Aim: find the strain along [110] under uniaxial stress at which ZrHf2NbO8 (P-4m2) has a volume per atom of 11.10 Å³, within 0.01 Å³, using PBE in VASP. Settings are limited to -1.5, -0.75, 0, +0.75 and +1.5 %.

Starting at 0 % gives 11.18 Å³. Stretching a crystal usually gives it more volume. With the current value too high, the next setting is −0.75 %, which yields 11.14 Å³. A straight line through the last two runs reaches the target at about −1.50 %. The nearest available setting, −1.5 %, gives 11.10 Å³. That meets the target: at −1.5 %, the result is 11.10 Å³, after three runs.